## Screening crystals that contain arsenic for a target density of states near the Fermi level

Among 11 crystals that contain arsenic, one with a density of states near the Fermi level of 0.13 states/eV per atom, within 0.02 states/eV per atom, is sought. Calculations with PW91 in VASP 6.6.1 are run one candidate at a time.

Earlier calculations report the volume per atom for all candidates. The values are collected in the following table.

```
candidate  structure  volume per atom (Å³)
GaAs       rock salt                19.686
Al2InAsN4      P-42m                13.066
Mg2AsH        P4/mmm                16.459
Ga2InAsN2       P3m1                16.905
Cd2AsH        P4/mmm                18.940
GaAs       NiAs type                19.888
Na2Re2AsP       P4mm                19.006
InAs       rock salt                23.790
GaInAs2       P4/mmm                22.623
WBiAs         Pmn2_1                22.992
CaAl2GaAs       P3m1                22.261
```

Earlier results for crystals that contain arsenic show a trend. Those with a larger volume per atom mostly have a higher density of states near the Fermi level. We use this to guide the choice.

First, InAs is calculated. The result is 0.61 states/eV per atom. This is too high, so the next candidate has a smaller volume per atom: Mg2AsH, with 16.459 Å³. It gives 0.08 states/eV per atom. A straight line through the last two points suggests a volume per atom of about 17.151 Å³. The candidate left that comes nearest is Ga2InAsN2, with 16.905 Å³. It gives 0.12 states/eV per atom. The result is close enough to the target of 0.13 states/eV per atom. This crystal is the answer, found after three runs.